Tuning the minimum direct gap of GaN (wurtzite) through the shear strain between [1-100] and [11-20]

The minimum direct gap of GaN (wurtzite) should come to 1.90 eV, within 0.01 eV. Runs with PBEsol in VASP 6.6.1 search for the shear strain between [1-100] and [11-20] that gives it. The only available settings are 0, +2.25, +4.5 and +6.75 %.

A first run at +6.75 % yields 1.66 eV. The opening run took the outermost setting and fell short of the target. This leaves a single direction open. Moving to +4.5 % gives 1.75 eV. A straight line through the two latest runs hits the target at about +0.8 %. At 0 %, the nearest available setting, the result is 1.90 eV. With this result inside the tolerance, the search is complete.